Our question: at what biaxial strain in the (10-10) plane does the density of SiO2 (P6_222) reach 2.454 g/cm³, within 0.007 g/cm³? We answer it with BKS calculations in LAMMPS. The answer must come from the settings we can actually run. Those are -3, -1.5, 0, +1.5 and +3 %, and only those.

Our starting point is 0 %. There the value is 2.408 g/cm³. Physics tells us that stretching a crystal usually lowers its density. The value is too low, so we step to −1.5 %. The result is 2.440 g/cm³. We moved toward the target but stopped short. The next run is at −3 %, further on. The result is 2.474 g/cm³. The search ends without a match. Settings −3 % and −1.5 % are neighbours, and the target of 2.454 g/cm³ falls between their results. Neither result is close enough. The nearer one is −1.5 %, at 2.440 g/cm³. Drawing a straight line between them, we would expect the target at about −2.1 %.